The task is to set the pressure so that the minimum direct gap of Al4TeSeS2 (P3m1) is 2.017 eV, give or take 0.007 eV. We use HSE06@PBE calculations in GPAW. The structures used here come from an earlier relaxation with r2SCAN+D3(BJ). Only the following settings are possible for the runs: 0, 1.5, 3 and 6 GPa.

At 0 GPa, the first run gives 1.962 eV.

The search started at one end of the range, and the result was too low. That leaves only the settings on one side. I chose 1.5 GPa for the next run. The result was 1.985 eV.

From the last two runs, a straight line puts the target near 3.6 GPa. We use 3 GPa, which is nearest. This gives 2.014 eV.

That is close enough to the target of 2.017 eV. The search stops here.